## Screening crystals of two elements by Debye temperature

Our goal is a Debye temperature of 295 K, within 20 K, among 13 crystals of two elements. We compute the Debye temperature of one candidate after another with PBEsol in the unnamed code.

The next table collects the volume per atom for each candidate, as found in earlier calculations.

```
candidate     structure  volume per atom (Å³)
InPt3        Cu3Au type                 15.92
Fe7Ru             P-6m2                 10.31
Si7C               Pmm2                 17.13
ThSb2            P4/nmm                 28.55
Rh3Mo        Cu3Au type                 13.83
In2Rh            P4/mmm                 20.76
NbO2           fluorite                 10.08
Ti2In          P6_3/mmc                 17.89
Cu3W4            P6/mmm                 13.70
NbC           rock salt                 11.01
HgTe        zinc blende                 34.49
Zn2Ge      antifluorite                 17.47
PdTe2              Pa-3                 23.70
```

The choice follows a trend seen in earlier results for crystals of two elements. Those with a larger volume per atom mostly have a lower Debye temperature.

We begin the search with HgTe and obtain 137 K. The value is too low. Next comes ThSb2, whose volume per atom of 28.55 Å³ is smaller, and it gives 204 K. Linear estimate: a volume per atom of about 20.48 Å³. Among the remaining crystals, In2Rh (20.76 Å³) comes nearest, and its result is 282 K. The result lies within the tolerance of the target, which makes this the crystal we seek.